One by one, 10 crystals that contain aluminium are calculated with HSE06@PBE in GPAW, with the goal of finding a band gap of 1.25 eV within 0.10 eV. The crystal structures entering these calculations had been relaxed with r2SCAN+D3(BJ) in a prior step. For every candidate, the mean atomic mass is known in advance and is given in the following table.

| candidate | mean atomic mass (u) |
|---|---|
| Al2Ga6TeSe7 (P3m1) | 72.04 |
| AlTe (C2/m) | 77.29 |
| Al6Te2Se3S (Cm) | 57.17 |
| AlB5P3N3 (Amm2) | 18.00 |
| AlB3N4 (C2/m) | 14.43 |
| AlB7N8 (Cm) | 13.42 |
| Al4TeSe2S (P3m1) | 53.19 |
| Al4B4PN7 (Pmm2) | 17.51 |
| AlB7N8 (Fmm2) | 13.42 |
| Al8Te4Se3S (P3m1) | 62.20 |

Within crystals that contain aluminium, earlier results link a higher mean atomic mass to a smaller band gap in most cases, which offers a guide for the search.

A first calculation on Al6Te2Se3S yields 1.79 eV.

Since the value is too high, we move to a crystal with a higher mean atomic mass, namely Al2Ga6TeSe7 at 72.04 u. Its result is 1.19 eV.

That crystal meets the target within the tolerance, so the search concludes here, having taken two runs.